**Reaching a wanted volume per atom in PtIrSiGe (Pmn2_1) by adjusting the strain along [010] under uniaxial stress**

The question for PtIrSiGe (Pmn2_1) is this: at which strain along [010] under uniaxial stress does its volume per atom come to 15.113 Å³, within 0.010 Å³? Calculations with PBEsol in VASP will tell us. In answering this, we are restricted to the settings at which a run can be made, namely -2, -1, 0, +1 and +2 %.

The search opens with a run at 0 %, which gives 15.084 Å³.

So far the result is too low. Physics tells us that stretching a crystal usually gives it more volume, and following that hint we move to +2 %, where the value comes out at 15.182 Å³.

Fitting a straight line to the last two points, we expect the target at about +0.6 %, so the next run is at +1 %, the nearest available setting. It yields 15.138 Å³.

The search ends without a setting that hits the target. The results for the neighbouring settings 0 % and +1 % bracket 15.113 Å³, but neither lies within the tolerance. Interpolating linearly between them, the target would be reached at about +0.5 %, while the closest actual result is that of +1 %, 15.138 Å³.